At which thickness of a film with (10-10) faces does LiNbS2 (P6_3/mmc) reach a surface energy of 1.509 J/m², within 0.005 J/m²? We settle this with PBEsol calculations done in Quantum ESPRESSO. Only the settings 5.8, 8.7, 11.5 and 14.4 Å are available for runs.

The first run, at 8.7 Å, gives 1.584 J/m².

Too high, and with one run we do not know in which direction to change the setting. The second run, at 11.5 Å, gives 1.602 J/m².

The value moved the wrong way, so the next setting is 5.8 Å, on the other side, with a result of 1.509 J/m².

That result falls inside the tolerance, and the search ends after three runs.